Which of 10 crystals of three elements has a transverse speed of sound of 3.439 km/s, within 0.080 km/s? The transverse speed of sound is computed one candidate at a time with SevenNet-0 in SevenNet.

For all candidates the mean atomic mass is known already:

```
candidate         mean atomic mass (u)
TiZnO3 (R-3c)                       32
ZrSiC2 (Cm)                         36
V2W3C5 (P-6m2)                      71
Fe2NiPt (R-3m)                      91
CoCuMo2 (P4/mmm)                    79
YMn2O4 (C2/c)                       38
NaInSe (P4/mmm)                     72
MgZn4O5 (Cm)                        37
CuAuSn2 (Imm2)                     124
HfVB2 (P4/mmm)                      63
```

Going by past results for crystals of three elements, those with a higher mean atomic mass mostly show a lower transverse speed of sound, and the candidate is chosen accordingly.

Starting with V2W3C5: 3.159 km/s. Fell short. Next, HfVB2, whose mean atomic mass is lower at 63 u, gives 3.367 km/s. This crystal fits, so the search stops.